Goal: find one of 9 crystals that contain ruthenium with a formation energy of −0.3785 eV/atom, within 0.0200 eV/atom. Candidates are calculated one by one with MACE-MPA-0 in MACE 0.3.16. Earlier calculations provide the mean nearest-neighbour distance for all candidates, as listed here.

```
candidate      structure  mean nearest-neighbour distance (Å)
CaHfRu2O6            R32                               2.0399
RuW3               Pm-3n                               2.5445
HfRuSi      half-Heusler                               2.6107
CoNiRu2Si8          P4mm                               2.3754
RuS2                Pnnm                               2.3007
NbCo2Ru           P4/mmm                               2.6429
Ru2CO              P-6m2                               2.0832
Ni3RuSi8          P4/mmm                               2.3634
CoRu3               R-3m                               2.6232
```

The search relies on a rule for crystals that contain ruthenium. From earlier results, those with a larger mean nearest-neighbour distance mostly show a higher formation energy.

1. First candidate: CoRu3. Result: 0.1762 eV/atom.
2. This is too high. So a crystal with a smaller mean nearest-neighbour distance is next: CoNiRu2Si8, with 2.3754 Å. It gives −0.3820 eV/atom.

The search is complete. This is the crystal it was looking for.